### Finding the share of I replaced by Cl that gives CuI (zinc blende) a chosen bulk modulus

For CuI (zinc blende), we look for the share of I replaced by Cl that gives a bulk modulus of 49.8 GPa, to within 0.4 GPa. Each run is a PET-OMAD-S calculation in UPET 0.3.1. Only the settings 0, 25, 50 and 75 % are open to calculation, and no values in between can be tried.

The search opens with a run at 0 %, which gives 48.8 GPa. Starting at an end of the range gave a value that was too low. That leaves a single direction to search in, and the next choice is 25 %. It yields 50.1 GPa. This is within the tolerance, and the search ends here after two runs. Between the runs, interpolation gives about 19.2 % as the setting for exactly 49.8 GPa.